The task is to find the biaxial strain in the (001) plane that brings the mean nearest-neighbour distance of Mg2Sn (antifluorite) to 2.954 Å, within 0.004 Å. Each run uses optB88-vdW in SIESTA. Runs are possible at -1.5, 0, +1.5 and +3 % only.

Starting at +1.5 %, the calculation gives 2.964 Å.

So far the result is too high, and stretching a crystal usually moves its atoms apart. The next run therefore uses 0 % and yields 2.943 Å.

Between the neighbouring settings 0 % and +1.5 % the result passes 2.954 Å, yet neither setting reaches the tolerance. The search reports +1.5 % as the closest, with 2.964 Å, and estimates from a straight line that the target lies at about +0.8 %.